Screening films that contain oxygen for a target value of the electron affinity

Among 12 films that contain oxygen, one is sought whose electron affinity equals 2.1 eV within 0.1 eV. The candidates are calculated one after the other with PBE in VASP 6.6.1. For each candidate, the mean nearest-neighbour distance has already been calculated. The values are as follows.

```
candidate         crystal structure    film  mean nearest-neighbour distance (Å)
Y2SO2(11-20)                  P-3m1   5.7 Å                                 2.31
Mg3ZnO4(11-20)                 P3m1   4.9 Å                                 1.92
ZrHfO4(010)                    Pmmn   5.4 Å                                 2.06
TiZnO3(11-20)                   R3c   5.1 Å                                 1.86
HfTiO4(100)                   I-4m2   3.9 Å                                 1.90
Pb2O3(010)                   P2_1/c  11.5 Å                                 2.18
La2LuYO6(11-20)                P3m1   3.8 Å                                 2.17
Cs2O(11-20)                    R-3m  10.6 Å                                 2.72
Mg2ZnCdO4(11-20)               P3m1   5.1 Å                                 1.96
TaBiO4(110)                I4_1/amd   5.3 Å                                 1.93
HfO2(001)                    rutile  14.6 Å                                 2.02
GeSnO4(010)                  P2_1/c   7.5 Å                                 1.89
```

Among films that contain oxygen, the electron affinity has in earlier results mostly fallen as the mean nearest-neighbour distance rises, and the search is guided accordingly. Starting with Mg2ZnCdO4(11-20), the calculated electron affinity is 3.9 eV. The result lies above the target. The next choice is therefore Y2SO2(11-20), whose mean nearest-neighbour distance of 2.31 Å is larger. Its result is 2.2 eV. This crystal therefore satisfies the condition, and the search ends after two runs.